At which biaxial strain in the (001) plane does the in-plane stress of Ni2Pt2SiGe3 (Pm) come to 2.03 GPa, within 0.50 GPa? The question is addressed by calculations with PBEsol, carried out in VASP. Because the runs were restricted to -2, -1, +1 and +2 %, intermediate settings are not considered here.

A first calculation is made at −1 % and gives −2.42 GPa.
It is known that more stretching needs more tensile stress. With the current value too low, the search therefore continues at +1 %, where the result is 2.23 GPa.
The result is close enough to the target value of 2.03 GPa, so the search ends after two runs.
By interpolation between the runs, the value of exactly 2.03 GPa corresponds to about +0.91 %.